Matching a target volume per atom within crystals of space group R3

Which of 13 crystals of space group R3 has a volume per atom of 14.4 Å³, within 0.5 Å³? Volume per atom is calculated one candidate at a time with PET-MAD-S 1.6 in UPET.

Candidates and their known mean atomic mass:

```
candidate     mean atomic mass (u)
AlGaIn2Se6                      80
SiGe7                           67
Al3Pd4Sn                        78
Li2HfWO6                        47
Al3GaPd4                        72
Cu6Hg3As4S12                    67
Ga2In2N3F3                      47
Si7C                            26
Pd4Sb4Te3Se                    115
Ti2ZnGeO6                       33
Ni3PtSi4                        60
Ga3Pd4Si                        83
CuPdSn2                        102
```

The choice is guided by earlier results for crystals of space group R3: where the mean atomic mass is higher, the volume per atom is mostly larger.

1. First candidate: Ni3PtSi4, volume per atom 12.1 Å³.
2. The value lies below the target, and a candidate with a higher mean atomic mass is taken: Al3GaPd4 (72 u), which gives 14.5 Å³.

This crystal lies within tolerance of the target, and the search is complete.